### Finding the biaxial strain in the plane normal to [001] that gives SiO2 (rutile) a chosen pressure

Calculations with PBE in the unnamed code seek the biaxial strain in the plane normal to [001] at which the pressure of SiO2 (rutile) equals -1.6 GPa, within 0.3 GPa. The possible settings are +0.6, +1.8, +2.4 and +3 %. Values between them were not calculated.

A first calculation at +2.4 % yields -6.0 GPa.

So far the value was too low. The search moved to +1.8 % because stretching a crystal lowers the pressure in it. This run gave -4.7 GPa.

The last two runs define a straight line. It meets the target at about +0.37 %. The next run is at +0.6 %, the nearest setting. The result is -1.7 GPa.

This is within the tolerance, and the search ended.